This entry seeks the pressure at which Cu2ZnSnSe4 (I-42m) has a change in volume per atom of -4.186 %. A deviation of 0.500 % is accepted. The runs use PBEsol in VASP 6.6.1. Each run must use one of the settings 2, 4, 6 and 8 GPa.

The first run, at 2 GPa, gives -2.792 %. The first setting tried was the outermost one available. The value it produced was too high. Only one direction is left open. The next run uses 6 GPa and returns -7.292 %. The last two runs define a straight line. It meets the target at about 3.2 GPa. At 4 GPa, the nearest setting, the value is -5.198 %. The results for 2 GPa and 4 GPa straddle -4.186 %. The two settings are neighbours, so no setting lies between them. Neither result is close enough. The closest setting is 4 GPa, with a value of -5.198 %. The target would be reached at about 3.2 GPa on a straight line.